## Screening crystals that contain tin for a prescribed effective hole mass

To identify which of 12 crystals that contain tin has an effective hole mass of 0.33 mₑ within 0.08 mₑ, we compute the effective hole mass of individual candidates sequentially with PBE in CP2K.

Earlier calculations provide the band gap for every candidate, as summarised in the following table.

| candidate | structure | band gap (eV) |
|---|---|---|
| SiGe2SnO8 | P3 | 2.7 |
| Zr2HfSnO8 | P-1 | 2.3 |
| SiSnC3 | R3m | 0.3 |
| LiAlSn2P4 | I-4 | 1.2 |
| Si7SnC8 | F-43m | 1.5 |
| Sr3HfSnO7 | I4mm | 2.5 |
| MgCd2SnSe4 | Pmm2 | 1.0 |
| SnC3O8 | C2 | 2.4 |
| GeSnSe4 | I-4 | 1.4 |
| SiSn3C4 | P-43m | 1.8 |
| AlInGeSnO6 | R3 | 1.2 |
| BaSrTiSnO6 | Pmmm | 2.0 |

For crystals that contain tin, prior data suggest that the band gap and the effective hole mass rise together: a larger band gap mostly coincides with a larger effective hole mass. This relation is used to guide the search.

Calculation of the effective hole mass of SnC3O8, the first candidate, gives 3.09 mₑ.

This result is too high, so a crystal with a smaller band gap is chosen next: SiSnC3, with a band gap of 0.3 eV. It gives 0.36 mₑ.

Its result meets the target of 0.33 mₑ, so this is the crystal that was looked for.